There are 12 crystals that contain iodine to choose from. We want one with a volume per atom of 16.8 Å³, give or take 1.0 Å³. Each candidate is calculated in turn with PBEsol+D3 in SIESTA.

One property is known from the start: the mean atomic mass. The table lists it for every candidate.

| candidate | mean atomic mass (u) |
|---|---|
| Ca2MgCdI2N2 (Cmm2) | 62.34 |
| LiIO4 (I4_1/a) | 32.97 |
| CdI2 (P6_3mc) | 122.07 |
| KIO4 (I4_1/a) | 38.33 |
| LiIO3 (P6_3) | 36.37 |
| BiSI (Pnma) | 122.65 |
| BaI2 (Pnma) | 130.38 |
| Li6HS2I (C2) | 23.37 |
| MgI2 (P6_3mc) | 92.70 |
| K6I3N (Fm-3m) | 62.93 |
| RbI (CsCl type) | 106.18 |
| BiIO (Pnma) | 117.29 |

Among crystals that contain iodine, a higher mean atomic mass mostly goes with a larger volume per atom, according to earlier results. The search uses this to pick the next candidate.

We start with BiSI. The result is 28.3 Å³.

That is too high. So the next crystal should have a lower mean atomic mass. We pick MgI2, with 92.70 u. It gives 33.3 Å³.

This goes the wrong way. MgI2 did not follow the trend, which shows that the mean atomic mass alone does not decide. We continue. To bring the value down, we need a lower mean atomic mass. LiIO4 has 32.97 u and gives 11.8 Å³.

Draw a straight line through the last two points. It reaches the target at a mean atomic mass of roughly 46.86 u. KIO4, at 38.33 u, is the closest match left. It gives 16.6 Å³.

The search ends with KIO4. Its value of 16.6 Å³ matches the target of 16.8 Å³.